### Searching crystals of three elements for a given longitudinal speed of sound

Problem: which of the 15 crystals of three elements has a longitudinal speed of sound of 7.051 km/s, to within 0.100 km/s? The longitudinal speed of sound is calculated with MACE-MPA-0 in MACE 0.3.16, one candidate at a time. The candidates are listed below with their mean atomic mass, which is known beforehand.

| candidate | structure | mean atomic mass (u) |
|---|---|---|
| Mg2GeO4 | P-3m1 | 26 |
| Pt2SiGe | P2_1/m | 123 |
| Fe3Ni4Ir2 | Fmm2 | 87 |
| TiSiO4 | I4_1md | 23 |
| CaLi2Si | Pm-3m | 21 |
| HfNbNi6 | P-6m2 | 78 |
| CoNiS2 | P-3m1 | 45 |
| TaAlCo6 | P-6m2 | 70 |
| SrCa2Te3 | C2/c | 92 |
| MgAl10In | C2/m | 34 |
| NiSbO3 | R3 | 46 |
| Zr5C2O3 | R-3m | 53 |
| HfCrN2 | P-3m1 | 65 |
| AlCoAg | I4mm | 65 |
| TaVO4 | P2_1/c | 49 |

We are guided by earlier results for crystals of three elements: where the mean atomic mass is higher, the longitudinal speed of sound is mostly lower. The calculation for Fe3Ni4Ir2, taken first, gives 5.322 km/s. The value is too low. Moving to a lower mean atomic mass, Zr5C2O3 (53 u) gives 7.007 km/s. The result agrees with the target of 7.051 km/s within the tolerance, so this is the crystal sought.